At what pressure does the band gap of YNbO4 (P2_1) reach 2.442 eV, within 0.008 eV? Calculations with PBE in CP2K 2026.2 answer this. All crystal structures had been relaxed with PBEsol before these calculations. The choice of setting is limited to 0, 1.5, 3 and 6 GPa.

The first setting tried is 0 GPa. It yields 2.594 eV. The result is too high, and the first run sat at the edge of the range. So only one direction is left. Running 3 GPa gives 2.469 eV.

The value moved toward the target but did not reach it. A run further on, at 6 GPa, gives 2.443 eV. This is within the tolerance. The search ends.

The table lists all runs in the order they were made.

```json
[
  {"pressure (GPa)": 0, "band gap (eV)": 2.594},
  {"pressure (GPa)": 3, "band gap (eV)": 2.469},
  {"pressure (GPa)": 6, "band gap (eV)": 2.443}
]
```